Among 13 crystals of four elements, we look for one whose Debye temperature equals 334.73 K to within 10.00 K. The Debye temperature is calculated with MACE-MPA-0 in MACE 0.3.16, one candidate after another.

The following table summarises the mean nearest-neighbour distance for all candidates, as obtained in earlier calculations.

| candidate | mean nearest-neighbour distance (Å) |
|---|---|
| ZrHfSiC (Pmc2_1) | 2.3085 |
| Al3Pd3PtGe (R3) | 2.5937 |
| BaSnSeO2 (P4/mmm) | 2.4669 |
| Zr4TeS3O4 (R3) | 2.2810 |
| La2AlGaO6 (C2/m) | 2.0293 |
| SiGe2SnO8 (P2/m) | 1.8853 |
| Ti4CrAlN2 (P-6m2) | 2.2538 |
| Na2MgSi2O6 (R-3) | 1.7871 |
| Ga6Sb2AsP3 (Pm) | 2.4436 |
| BaPbSO2 (P4/mmm) | 2.4867 |
| ZrHfNi4Si4 (Cmmm) | 2.3923 |
| NiCuPdSn (Pmmm) | 2.6806 |
| In4SbAs2P (Pm) | 2.6586 |

Our choice is guided by earlier results for crystals of four elements, in which a larger mean nearest-neighbour distance mostly went along with a lower Debye temperature.

The first candidate is Na2MgSi2O6, and the calculation gives a Debye temperature of 494.58 K. Since the result is too high, La2AlGaO6 comes next. Its mean nearest-neighbour distance of 2.0293 Å is larger. The calculation gives 443.88 K. By a linear estimate from the last two results, the target should lie at a mean nearest-neighbour distance of about 2.5507 Å. The candidate left that comes nearest is Al3Pd3PtGe, with 2.5937 Å, and its result is 330.02 K. That falls within the tolerance, so the search ends here with this crystal after three runs.